### Sr2TaBiO6 (Amm2): search over biaxial strain in the (010) plane for a target minimum direct gap

Task: find the biaxial strain in the (010) plane at which the minimum direct gap of Sr2TaBiO6 (Amm2) reached 2.238 eV, within 0.020 eV. Calculations were run with LAK in VASP. The crystal structures had been relaxed with PBEsol before these calculations. Settings available for the runs: -2, -1, 0, +1 and +2 %. Nothing in between could be run.

The first run, at 0 %, gave 1.970 eV. Too low. With only one point the direction was not known, so a second run followed at -1 %, giving 2.089 eV. From a straight line through the last two points, the target lay at about -2.3 %. At -2 %, the nearest available setting, the result was 2.241 eV. The result lay within the tolerance, so the search stopped there.